We look for the biaxial strain in the (0001) plane that brings the volume per atom of AlN (wurtzite) to 10.85 Å³, with a tolerance of 0.02 Å³. The calculations use r2SCAN as implemented in the unnamed plane-wave code. The calculations are limited to a fixed set of settings, namely 0, +1, +2 and +3 %.

The first run, at 0 %, gives 10.40 Å³. So far the value is too low. Since stretching a crystal usually gives it more volume, the next run moves to the side that this points to, with +1 %, and gives 10.55 Å³. A linear estimate through the two most recent results points to about +3.0 %. At +3 %, the nearest setting available, we get 10.84 Å³. This is close enough to the target of 10.85 Å³, within the tolerance, and the search ends after three runs.